## On the biaxial strain in the (001) plane required for a given in-plane stress in AlP (zinc blende)

The aim is to find the biaxial strain in the (001) plane at which AlP (zinc blende) has an in-plane stress of 1.6 GPa, to within 0.3 GPa. Calculations were carried out with r2SCAN in VASP. Calculations are available only at -2, -1, +1 and +2 %.

A first calculation at −1 % gives a value of −1.4 GPa. So far the value is too low. It is known that more stretching needs more tensile stress. The search therefore continues with +1 %, and the result is 1.4 GPa. This agrees with the target of 1.6 GPa within the tolerance, and the search ends after two runs.